The question to be answered is at which share of Si replaced by Ge the volume per atom of SiO2 (rutile) reaches 7.766 Å³, within 0.070 Å³. It is answered by calculations with LDA in VASP. Only a limited set of settings is available for the calculations, namely 0, 25, 50, 75 and 100 %.

First, the calculation is carried out at 100 %. The result is 9.198 Å³. The value from the first run, made at a limiting setting, is too high. The search is thus confined to one side, and 50 % is tried next, giving 8.451 Å³. From a linear estimate based on the last two results, the target should be reached near 4 %. The run is therefore made at 0 %, the closest setting available, and 7.720 Å³ is obtained. This meets the target: at 0 %, the value is 7.720 Å³.

The runs are collected in the following table, in the order in which they were made.

```
share replaced (%),volume per atom (Å³)
100,9.198
50,8.451
0,7.720
```